### Tuning the volume per atom of HfTaGeO6 (Imm2) by pressure

Runs with PBEsol in VASP determine at which pressure the volume per atom of HfTaGeO6 (Imm2) comes to 10.16 Å³, within 0.03 Å³. No settings other than 0, 5, 10 and 15 GPa are available for runs.

Starting at 15 GPa gives 9.59 Å³. So far the result is too low, and because pressure lowers the volume per atom, the search moves to 5 GPa: 9.95 Å³. A linear estimate through the last two results gives about −0.8 GPa. Nearest available is 0 GPa: 10.16 Å³. This is within the tolerance. The search is complete after three runs.